Target: a volume per atom of 12.053 Å³ for LuTa2InO8 (P2), within 0.030 Å³. To get there, the biaxial strain in the (001) plane is changed and each run is calculated in VASP with PBEsol. The available settings are -1.5, 0, +1.5 and +3 %, and no others can be run.

Starting at +1.5 %, the calculation gives 12.470 Å³. Current value too high. As stretching a crystal usually gives it more volume, 0 % is the setting to try now. It gives 12.265 Å³. Straight-line estimate: -1.6 %. The run at -1.5 %, nearest to it, yields 12.045 Å³. Target reached, and the search ends after three runs.